### Among crystals of space group F-43m: finding a crystal with a given mean nearest-neighbour distance

Among 13 crystals of space group F-43m, we looked for one with a mean nearest-neighbour distance of 1.89 Å, within 0.03 Å. The mean nearest-neighbour distance was calculated with SevenNet-0+D3(BJ) in SevenNet 0.13.0, candidate by candidate. The mean atomic mass did not need calculating. It was known for all candidates, as follows.

| candidate | mean atomic mass (u) |
|---|---|
| MgZnIn4O8 | 48 |
| SiGe5N8 | 36 |
| TiSiO4 | 23 |
| CsRbPtI6 | 131 |
| CaTaSbO6 | 49 |
| ZrSi5N8 | 25 |
| HfSiO4 | 45 |
| Rb2AlGaO4 | 41 |
| SiGeO4 | 27 |
| BaSrZrHfO6 | 59 |
| ReTeS | 115 |
| MgSc4ZnO8 | 28 |
| MgZnRh4O8 | 45 |

Earlier results for crystals of space group F-43m showed a pattern. Those with a higher mean atomic mass mostly had a larger mean nearest-neighbour distance. This guided the choice.

The first candidate was ReTeS. Its mean nearest-neighbour distance came out as 2.49 Å. The result was above the target. We chose BaSrZrHfO6, whose mean atomic mass was lower at 59 u. It gave 2.25 Å. That was too high. So a crystal with a lower mean atomic mass came next: SiGeO4, with 27 u. It gave 1.63 Å. The linear estimate gave a mean atomic mass of about 40 u. Rb2AlGaO4, at 41 u, was the nearest candidate left. Its result was 2.17 Å. A straight line through the last two results put the target at a mean atomic mass of about 34 u. Of the crystals left, SiGe5N8 came nearest, with 36 u. It gave 1.89 Å. This crystal met the target of 1.89 Å. The search ended.